The task was to find the strain along [001] under uniaxial stress that brought the mean nearest-neighbour distance of RbCaIBr2 (Pmma) to 3.0677 Å, within 0.0010 Å. Calculations were done with PET-OMat-S+D3(BJ) in UPET 0.3.1. The search was limited to the settings for which runs were possible, namely -2.4, -1.2, 0, +1.2 and +2.4 %.

We started at 0 %, which gave 3.0506 Å.

The value was too low. Since stretching a crystal usually moves its atoms apart, the next run used +2.4 %, which gave 3.0681 Å. This met the target of 3.0677 Å within the tolerance after two runs in total.